The question to be answered is at which strain along the line at right angles to a shortest lattice vector under uniaxial stress the minimum direct gap of Pb2SeS (single layer) reaches 1.452 eV, within 0.008 eV. It is answered by calculations with PBEsol in FLEUR. The geometries were taken from an earlier relaxation carried out with PBE. The settings at which a calculation may be performed are restricted to -2, -1, 0, +1 and +2 %.

The first run, at 0 %, gives 1.372 eV.
This is too low, and from a single run the direction of the next step cannot be known. A second run is therefore made at -2 %, giving 1.291 eV.
A straight-line estimate from the last two runs gives approximately +2.0 %. The nearest possible setting, +2 %, is taken, and a value of 1.454 eV results.
The required value, 1.452 eV, is reproduced within the tolerance, and the search is concluded.